### Films with (11-20) faces: finding a crystal by its surface energy

The question: which of 15 films with (11-20) faces has a surface energy of 1.720 J/m², within 0.070 J/m²? The surface energy is calculated with PET-OMat-S in UPET, for one candidate at a time. From earlier calculations we have the mean nearest-neighbour distance of all candidates. The table lists them.

```
candidate	crystal structure	film	mean nearest-neighbour distance (Å)
LaRu3SiSb(11-20)	P-6m2	5.7 Å	2.57
Ni2Ru2SiGe(11-20)	P3m1	6.2 Å	2.43
AlInO3(11-20)	R3c	5.2 Å	1.93
LiGaTe2(11-20)	R3m	8.7 Å	2.60
GaInSbAs(11-20)	P3m1	6.4 Å	2.60
MgAl2N2(11-20)	R-3m	7.6 Å	1.93
AlGa2As3(11-20)	P3m1	6.0 Å	2.47
NiS(11-20)	R3m	18.8 Å	2.22
GaInSbP(11-20)	P3m1	4.2 Å	2.46
CoCu(11-20)	R-3m	7.4 Å	2.40
CdPbTe2(11-20)	R-3m	4.5 Å	2.87
Ni2BiAs(11-20)	P-6m2	7.6 Å	2.44
ZrTiN2(11-20)	R-3m	7.8 Å	2.07
Al2AsP(11-20)	R3m	6.0 Å	2.38
BP(11-20)	wurtzite	4.7 Å	1.90
```

Earlier work on films with (11-20) faces helps here. In those crystals, the surface energy mostly falls as the mean nearest-neighbour distance rises. So we pick candidates accordingly. First up is NiS(11-20), with a result of 0.477 J/m². The value falls short. We choose BP(11-20) next, since its mean nearest-neighbour distance, 1.90 Å, is smaller. It gives 1.698 J/m². That matches 1.720 J/m². The search ends after two runs.